### A step-by-step screen of crystals that contain bromine for a wanted elastic constant C13

Our question is which of 9 crystals that contain bromine has an elastic constant C13 of 42.7 GPa, allowing a tolerance of 1.0 GPa. We calculate the elastic constant C13 with PET-OMat-S in UPET 0.3.1, one candidate after another.

The table below lists the mean nearest-neighbour distance of all candidates, taken from calculations done earlier.

```
candidate  structure  mean nearest-neighbour distance (Å)
MgCuAsBr      P4/mmm                                 2.62
CsLiBr2       P4/nmm                                 2.87
Tl3BrCl2       P-6m2                                 3.29
RbTaBr3     P6_3/mmc                                 2.90
ScV2BrN2       P-6m2                                 2.12
Mg4CBr4       I4/mmm                                 2.59
KYBr2Cl2         R3m                                 2.88
Cd2SbBr         R-3m                                 3.02
Li5BrCl4      I4/mmm                                 2.53
```

Earlier work on crystals that contain bromine shows a trend that helps here, since a larger mean nearest-neighbour distance tends to come with a lower elastic constant C13. Following this trend, we can pick the next candidate more sensibly. The first candidate is Li5BrCl4, and the calculation gives an elastic constant C13 of 20.0 GPa. To bring the value up toward the target, we pick a crystal with a smaller mean nearest-neighbour distance, namely ScV2BrN2 with 2.12 Å. It yields 42.1 GPa. With this result we have found the crystal we were after, and no further calculations are needed. In total, the search for 42.7 GPa took two runs.